Goal: find the biaxial strain in the (10-10) plane at which the volume per atom of Al2GaN3 (P-3m1) equals 8.68 Å³ to within 0.03 Å³. Method: PET-OMAD-S calculations in UPET 0.3.1. The available settings are 0, +1.2, +2.4 and +3.6 %. Values between them cannot be run.

Starting at +1.2 %, the calculation gives 8.83 Å³. At this point the result is too high. It is known that stretching a crystal usually gives it more volume. Applying this, the next setting is 0 %, and the run gives 8.67 Å³. This is within the tolerance, so the search ends.